Of 12 crystals of space group Cm, one is sought whose formation energy comes to -1.2088 eV/atom, within 0.0300 eV/atom. Each candidate is calculated in turn with PBE in Quantum ESPRESSO 7.5.

The mean atomic mass of the candidates, known in advance, is listed below.

```
candidate    mean atomic mass (u)
Mg2Cd2TeSe3                    80
W3Si5Ge                        85
SiGe2SnS5                      50
Co2HgO3                        61
In8SbP7                        79
Al2Ga3InSb6                    92
In4AsP3                        78
GaIn4Sb5                      114
Al6AsP5                        33
Sc2Al3BN6                      22
AlB5P6                         22
AlGa7SbP7                      53
```

Among crystals of space group Cm, a higher mean atomic mass has mostly gone with a higher formation energy in earlier results, and the search uses this as a guide.

Starting with SiGe2SnS5, the result is -0.2698 eV/atom. This is too high, so the next candidate has a lower mean atomic mass: Sc2Al3BN6, at 22 u. It gives -1.2045 eV/atom. Its result meets the target of -1.2088 eV/atom within the tolerance, and the search among the crystals ends.